The question was at which biaxial strain in the (0001) plane the density of MgCd2Te3 (P3m1) would reach 5.04 g/cm³, within 0.01 g/cm³. Calculations with PBEsol in VASP were used to answer it. No settings other than -1, 0, +1 and +2 % could be used for the runs.

The search began at 0 %, where the value came out at 5.15 g/cm³. So far the result had been too high. It is known that stretching a crystal usually lowers its density. The search therefore moved to +2 %, and this gave 5.04 g/cm³. The result was therefore close enough to the target of 5.04 g/cm³, and no further runs were made.